# Finding the biaxial strain in the (001) plane that gives Li9BiSb2 (Immm) the wanted volume per atom

This entry tracks the search for the biaxial strain in the (001) plane that brings the volume per atom of Li9BiSb2 (Immm) to 18.256 Å³, within 0.040 Å³, using SevenNet-l3i5 calculations in SevenNet 0.13.0. Runs exist for -1.5, -0.75, 0, +0.75 and +1.5 % and for no other settings.

At 0 %, the first result is 18.054 Å³. So far the result is too low. We know that stretching a crystal usually gives it more volume, so the search moves to +1.5 %. That run gives 18.411 Å³.

A linear estimate from the last two runs points to about +0.85 %. We use +0.75 %, the closest setting available, and get 18.231 Å³. It is within the tolerance, so the search is done after three runs.